Searching among crystals of three elements for a given minimum direct gap

Which of 13 crystals of three elements has a minimum direct gap of 2.5 eV, to within 0.2 eV? To answer this, the minimum direct gap is calculated for one candidate at a time, with PBEsol in VASP 6.6.1. Previous calculations provide the formation energy of each candidate, and the table below gathers them together.

| candidate | structure | formation energy (eV/atom) |
|---|---|---|
| GaBO3 | R-3c | -2.229 |
| ZnPbSe2 | P-4m2 | -0.387 |
| TiSi3Ge4 | P-43m | 0.240 |
| NbSbO4 | P2_1/c | -2.205 |
| RbAgS | P4/nmm | -0.608 |
| CaBrF | P4/nmm | -3.104 |
| SrCaSn | Pnma | -0.716 |
| Si3GeC2 | Cmc2_1 | 0.090 |
| AlCuO2 | P6_3/mmc | -2.157 |
| Al5Sb4As | R3m | -0.152 |
| CsICl2 | R-3m | -1.259 |
| K2PdO2 | Immm | -1.086 |
| InCo3O6 | R3 | -1.197 |

Among crystals of three elements, a higher formation energy has mostly gone together with a smaller minimum direct gap in earlier results, and this is used to choose among the candidates.

The first candidate is InCo3O6, whose minimum direct gap comes out as 0.5 eV. The result is below the target. We therefore move to a lower formation energy and take GaBO3 (-2.229 eV/atom), which gives 4.2 eV. Since the value exceeds the target, the next candidate should have a higher formation energy. This is CsICl2, at -1.259 eV/atom, which yields 2.5 eV. That matches the target, 2.5 eV, and the search ends here.